Tuning the Fermi velocity of VAl3 (I4/mmm) by biaxial strain in the (001) plane

I want the biaxial strain in the (001) plane at which the Fermi velocity of VAl3 (I4/mmm) reaches 1.900 ×10⁵ m/s, within 0.007 ×10⁵ m/s. I calculate it with WC in FLEUR. Before computing the values, I relaxed the structures with r2SCAN. Runs are possible at 0, +1.2, +2.4 and +3.6 % only.

The first run, at +3.6 %, gives 1.867 ×10⁵ m/s.

Since the first run sat at an extreme setting and gave too low a value, only one direction is left to search. The next run used +2.4 %. It gave 1.903 ×10⁵ m/s.

That is within the tolerance, so I stop here.

Interpolating between runs, I expect exactly 1.900 ×10⁵ m/s at about +2.50 %.